To find which of 12 films that contain vanadium has a density of states near the Fermi level of 0.234 states/eV per atom within 0.020 states/eV per atom, I calculated the density of states near the Fermi level for one candidate at a time with r2SCAN in the unnamed code.

Earlier calculations give the following mean nearest-neighbour distances for the candidates:

\begin{tabular}{lrrr}
\hline
candidate & crystal structure & film & mean nearest-neighbour distance (Å) \\
\hline
TiVSi4(010) & Amm2 & 8.7 Å & 2.446 \\
HfVSi4(010) & Amm2 & 8.9 Å & 2.472 \\
VCoSi(010) & Pnma & 8.8 Å & 2.277 \\
VMo3Si2Ge2(100) & – & 10 Å, V at the surface & 2.487 \\
VPt3(111) & Cu3Au type & 11.3 Å & 2.676 \\
VAl3(100) & I4/mmm & 7.5 Å & 2.633 \\
VSn2(010) & Fddd & 4.7 Å & 2.583 \\
VO2(101) & rutile & 4.8 Å & 1.769 \\
VMo4Si2Ge(101) & I4/mcm & 4.3 Å & 2.485 \\
TaNb3V2C6(100) & C2/m & 9.2 Å & 2.097 \\
Ta2VC3(010) & Immm & 10.9 Å & 2.120 \\
Ti3Ta2VC3(11-20) & – & 9 Å, V at the surface & 2.050 \\
\hline
\end{tabular}

Earlier results for films that contain vanadium show that those with a larger mean nearest-neighbour distance mostly have a higher density of states near the Fermi level. That is a useful guide when choosing the next candidate. Starting with HfVSi4(010), the result is 0.455 states/eV per atom. Too high. A smaller mean nearest-neighbour distance should help, so VCoSi(010) is next, with a mean nearest-neighbour distance of 2.277 Å, and it gives 1.066 states/eV per atom. The result for VCoSi(010) moved away from the target. The mean nearest-neighbour distance is a guide here, not the whole story. We are above the target, so I chose VO2(101), which has a smaller mean nearest-neighbour distance (1.769 Å). The calculation gives 0.221 states/eV per atom. So this crystal is the one, found after three runs.